The task is to find, among 12 crystals of two elements, one with a Young's modulus within 9.00 GPa of 127.17 GPa. Each candidate requires a separate HISS calculation in the unnamed code.

Known volume per atom of the candidates (earlier calculations):

```
candidate,structure,volume per atom (Å³)
Ta5Nb,R-3m,18.44
MgS,wurtzite,22.51
Al2Ru,Cmcm,13.49
Lu2C,R-3m,20.89
NiMo3,Pm-3n,13.98
ScCo,CsCl type,14.77
In2Pd,antifluorite,21.63
NiGe2,fluorite,14.97
NbAu3,P4/mmm,17.35
TaNb5,F-43m,18.38
Al2Ru,Fddd,13.45
Y2C,R-3m,23.05
```

The choice is guided by earlier results for crystals of two elements, in which a larger volume per atom was mostly accompanied by a lower Young's modulus.

Calculation begins with MgS, which gives 58.02 GPa. Too low. Next: Lu2C, with a smaller volume per atom (20.89 Å³). Result: 133.48 GPa. The tolerance is met, and this crystal is the one looked for. The search took two runs.